# Target band gap among crystals of three elements

This section searches 14 crystals of three elements for a band gap of 5.7 eV ± 0.3 eV. Calculations use mBJ in VASP, one candidate at a time. Crystal structures were relaxed with PBEsol before these calculations.

Mean atomic mass is already known for each candidate:

| candidate | mean atomic mass (u) |
|---|---|
| SnPbS4 (I-4) | 75.7 |
| HfTiO4 (Pc) | 48.4 |
| SiGeO4 (F-43m) | 27.5 |
| BeSO4 (I-4) | 17.5 |
| Zr3GeO8 (I-42m) | 39.5 |
| ZrHf3O8 (P1) | 62.9 |
| Ta3VS10 (P-4) | 65.3 |
| TaAlO4 (Cmmm) | 45.3 |
| Al3GaSb4 (Pm) | 79.7 |
| Hg4SeS3 (P-43m) | 122.2 |
| SrSnO3 (I4/mcm) | 50.9 |
| MgGeO3 (R-3) | 29.0 |
| Sn2SeS (R-3m) | 87.1 |
| TiGe2O6 (C2) | 32.1 |

Trend used for selection, valid for crystals of three elements: a higher mean atomic mass usually goes with a smaller band gap, according to earlier results.

1. First calculated: Hg4SeS3, with a band gap of 0.5 eV.
2. Too low. Next candidate with a lower mean atomic mass: SnPbS4 (75.7 u), result 1.6 eV.
3. Below target. A candidate with a lower mean atomic mass is taken: TiGe2O6, mean atomic mass = 32.1 u, giving 5.4 eV.

The crystal sought has been found, after three runs.